**Finding the biaxial strain in the (001) plane that gives Zr2HfTiN4 (Pmm2) a chosen in-plane stress**

Our question: at what biaxial strain in the (001) plane does the in-plane stress of Zr2HfTiN4 (Pmm2) reach -17.9 GPa, within 2.0 GPa? We answer it with r2SCAN calculations in VASP. Keep in mind that we cannot pick any setting we like. Runs exist for -3, -1.5, +1.5 and +3 % and nothing else.

The first run is at +1.5 %. It gives 7.6 GPa. Physics tells us that more stretching needs more tensile stress. The value is too high, so we step to -1.5 %. The result is -8.5 GPa.

A linear estimate from the last two runs puts the target near -3.3 %. We take the closest setting we have, -3 %. The result is -18.0 GPa. That is within the tolerance, so the search ends.

For reference, the next table repeats each run from the text above, in the sequence in which the runs were carried out.

```
strain (%)  in-plane stress (GPa)
1.5                           7.6
-1.5                         -8.5
-3                          -18.0
```